At which strain along [0001] under uniaxial stress does Te (P3_121) reach a minimum direct gap of 1.12 eV, within 0.01 eV? HSE06 calculations in the unnamed code answer this. The search is restricted to the settings -1, -0.5, 0, +0.5 and +1 %.

Start at 0 %, which gives 1.08 eV.
Too low, and one run shows no direction, so a second run follows at -0.5 %: 1.14 eV.
The search ends without a match. The results for -0.5 % and 0 % enclose 1.12 eV, yet both miss the tolerance, -0.5 % being closer with 1.14 eV. A straight line gives about -0.33 %.